Finding a target density among crystals that contain tantalum

This search looked among 11 crystals that contain tantalum for one with a density of 6.538 g/cm³, within 0.300 g/cm³. Candidates were calculated one after another using SevenNet-l3i5 in SevenNet.

The mean atomic mass of every candidate was already known and is listed below.

```
candidate,mean atomic mass (u)
Ti2TaMoCN3 (P3m1),53.33
Ta2Br (C2/m),147.27
TaAlO4 (I-4m2),45.32
TaNbO5 (C2/m),50.55
TaTlPb2O6 (Fm-3m),89.57
TaNb2C3 (I4/mmm),67.13
TaHO3 (R-3),45.99
TaRe (Cmmm),183.58
TaNbMo (I4mm),123.27
Ta6InSn (Pm-3),164.90
ScTaS2 (P-3m1),72.51
```

For crystals that contain tantalum, earlier results indicated that the density is mostly higher where the mean atomic mass is higher. This was used to pick candidates. The search began with Ti2TaMoCN3, whose density came out as 8.438 g/cm³. This was too high, so a crystal with a lower mean atomic mass came next: TaAlO4, with a mean atomic mass of 45.32 u. It gave 6.396 g/cm³. The value was within the tolerance, so this crystal was taken as the result of the search.